Suppose we need the electron affinity of Al2BN3 (single layer) to be 1.52 eV, to within 0.02 eV. At which biaxial strain in its plane does that happen? Calculations with PBE+D3 in CP2K can tell us. You cannot pick any value you like here. Runs are possible at -2, -1, 0, +1 and +2 %, and at no other settings.

Starting at 0 %, the result is 1.61 eV.

Since the result is too high and a single run cannot show the direction, we try +1 % next, which gives 1.72 eV.

Next, we draw a straight line through the last two points. It meets the target near -0.8 %, so we run at -1 %, the closest setting, and get 1.51 eV.

We are now within the tolerance, which ends the search after three runs.